# Searching crystals that contain potassium for a chosen formation energy

To find which of 12 crystals that contain potassium reached a formation energy of -2.6784 eV/atom, within 0.1000 eV/atom, candidates were calculated singly with PBEsol in SIESTA.

Previous calculations supplied the starting point, namely the volume per atom of each candidate, listed here.

```
candidate     structure  volume per atom (Å³)
KLiF2            P4/mmm                 14.94
K6ZnS4           P6_3mc                 28.18
K2Na3I5          I4/mmm                 37.23
K2MgZnF6          Fm-3m                 13.13
RbKGeF6            P3m1                 14.60
KYPdO3             Imm2                 13.71
KBi2        cubic Laves                 36.10
K2PdBr4          P4/mmm                 32.60
KZnSb            P4/nmm                 27.54
KNaI2              R-3m                 37.51
KLaSn2O6          I-42m                 13.49
K2NaNb3Se9         P3m1                 26.98
```

The choice of candidates drew on a pattern seen earlier in crystals that contain potassium: where the volume per atom was larger, the formation energy was mostly higher as well.

The calculation for K2MgZnF6, the first candidate, gave -3.0752 eV/atom. Too low, and the search moved to a larger volume per atom, choosing RbKGeF6 (14.60 Å³), which gave -2.9542 eV/atom. With the result too low, the next pick was KLiF2, whose volume per atom was larger at 14.94 Å³. It gave -2.7283 eV/atom. This crystal met the target, and the search ended there.